Finding the pressure at which Lu2NbVO8 (C2) reaches a target density

For Lu2NbVO8 (C2), which pressure brings the density to 7.61 g/cm³? We accept a result within 0.01 g/cm³. Calculations are done with PBEsol, using VASP. The setting is limited to a fixed set. It can take 0, 1.5, 3 and 4.5 GPa, and nothing in between.

First run: 0 GPa. Result: 7.46 g/cm³. We try 1.5 GPa next, because the value is too low and pressure raises the density. The run gives 7.54 g/cm³.

The last two runs define a straight line. It meets the target at roughly 2.8 GPa. At 3 GPa, the nearest setting, we get 7.61 g/cm³. That is close enough to 7.61 g/cm³. We stop here.